The task is to find, among 11 crystals that contain zirconium, one with an effective hole mass of 0.79 mₑ, within 0.02 mₑ. Candidates are calculated one by one with r2SCAN in VASP 6.6.1. Structure relaxation was done separately, with r2SCAN+D3(BJ).

The minimum direct gap of every candidate has been calculated before. These values appear in the table.

```
candidate,structure,minimum direct gap (eV)
ZrMo2O8,C2/m,3.46
ZrS2,CdI2 type,1.81
ZrSeS,P3m1,1.57
ZrHf2Se2S4,C2/m,1.18
ZrSn2SeS5,P3m1,1.50
Zr2HfS6,P-3m1,1.81
ZrTiSe2S2,P3m1,0.44
ZrNCl,R-3m,2.46
ZrHf4Se10,C2/m,1.11
ZrPtS4,P2/m,1.13
ZrHfSe2S2,Cm,0.94
```

The choice is guided by earlier results. For crystals that contain zirconium, a larger minimum direct gap mostly means a larger effective hole mass.

The first candidate is ZrPtS4. Its effective hole mass comes out at 0.64 mₑ.

The value falls short. A larger minimum direct gap should help, so ZrSn2SeS5 (1.50 eV) is next. It gives 0.61 mₑ.

With ZrSn2SeS5, the value went the wrong way. The minimum direct gap alone does not decide the outcome. We go on. Since the result is too low, the next choice is Zr2HfS6, with a larger minimum direct gap of 1.81 eV. The calculation gives 0.79 mₑ.

This is within the tolerance. The search is complete.